**Finding the biaxial strain in the (0001) plane that gives Al2AsP (R3m) its wanted mean nearest-neighbour distance**

For Al2AsP (R3m), we search for the biaxial strain in the (0001) plane that brings the mean nearest-neighbour distance to 2.3983 Å, within 0.0010 Å. Each run uses PBE+D3(BJ) in CP2K. The available runs use 0, +1.2, +2.4 and +3.6 %, and nothing lies in between.

The search begins at +2.4 %, which gives 2.4073 Å.

The current result is too high. Since stretching a crystal usually moves its atoms apart, the next run moves to 0 %, which gives 2.3878 Å.

The last two runs, joined by a straight line, point to about +1.3 %. At +1.2 %, the nearest available setting, we find 2.3982 Å.

This meets the target of 2.3983 Å within the tolerance, after three runs in total.